For AgAu2Sn (P-6m2), the question is at which biaxial strain in the (0001) plane the volume per atom reaches 21.738 Å³, within 0.020 Å³. Calculations with r2SCAN in VASP 6.6.1 answer it one run at a time. Only the following settings can be computed: -0.8, 0, +0.8 and +1.6 %.

At 0 %, the starting point, the result is 21.787 Å³.

It is known that stretching a crystal usually gives it more volume. Because the result obtained so far is too high, the next run uses -0.8 %, and it yields 21.671 Å³. The target of 21.738 Å³ lies between the results for -0.8 % and 0 %, two neighbouring settings, but neither of them comes within the tolerance. The closer of the two is 0 %, with 21.787 Å³. A straight line drawn between the two results would reach the target at about -0.34 %.